## Screening of crystals that contain iridium for a target density

The task is to identify which of 8 crystals that contain iridium has a density of 12.9 g/cm³ within 0.3 g/cm³. Candidates are calculated one after another with PBEsol, using VASP.

For all candidates, the mean atomic mass is available beforehand. The values are listed below.

| candidate | mean atomic mass (u) |
|---|---|
| Co7IrSi4 (Pmm2) | 59.76 |
| ZrV2IrSi4 (Pm) | 62.21 |
| Cu3Ir (C2/m) | 95.71 |
| Ir8Si7Ge (R3) | 112.94 |
| Lu2CoIrC2 (Pmmm) | 104.19 |
| La3AgIr8 (R3m) | 171.86 |
| Al5Ni2IrRu (Pmm2) | 60.62 |
| Ir3Ru4 (P3m1) | 140.13 |

Earlier results for crystals that contain iridium show that those with a higher mean atomic mass mostly have a higher density. This was used to guide the choice of candidates.

1. The search is started with Ir3Ru4, which gives 17.0 g/cm³.
2. With the result above the target, Cu3Ir is selected next for its lower mean atomic mass of 95.71 u. This yields 13.0 g/cm³.

This crystal is thus the one sought, and no further candidates were calculated. In total, two runs were made.